## Searching among films with (100) faces for a given electron affinity

Which of 11 films with (100) faces has an electron affinity of 6.7 eV, within 0.2 eV? To answer this, we calculate the electron affinity of one candidate after another with optB88-vdW in SIESTA 5.4.2. Before these calculations, the structures were relaxed with a different method, PBEsol.

Earlier calculations provide the band gap for every candidate. These values are collected below.

| candidate | crystal structure | film | band gap (eV) |
|---|---|---|---|
| Hf2N2O(100) | C2/m | 11.1 Å | 1.78 |
| GeSnO4(100) | P-42_1m | 9.2 Å | 1.52 |
| Ga2O3(100) | C2/m | 6.0 Å | 2.18 |
| AlIn2As3(100) | I-4m2 | 8.4 Å | 1.14 |
| LaNbSi2O8(100) | I-4m2 | 3.4 Å | 1.17 |
| HfGeO4(100) | Cmmm | 9.8 Å | 0.62 |
| BaZnSO(100) | Cmcm | 7.8 Å | 2.27 |
| LiBiTeSe(100) | Pmn2_1 | 4.5 Å | 1.24 |
| SrZrO3(100) | Pnma | 5.8 Å | 3.56 |
| Mg2SiSnN4(100) | I-4 | 4.7 Å | 0.88 |
| MgZnHg3Te5(100) | Imm2 | 9.1 Å | 1.26 |

The choice is guided by a tendency seen in earlier results for films with (100) faces: a larger band gap mostly goes with a smaller electron affinity. For Ga2O3(100), the first candidate, the electron affinity is found to be 5.1 eV. Too low a value calls for a smaller band gap. The next candidate is GeSnO4(100), at 1.52 eV, and it yields 6.6 eV. This meets the requirement, and the search is complete after two runs.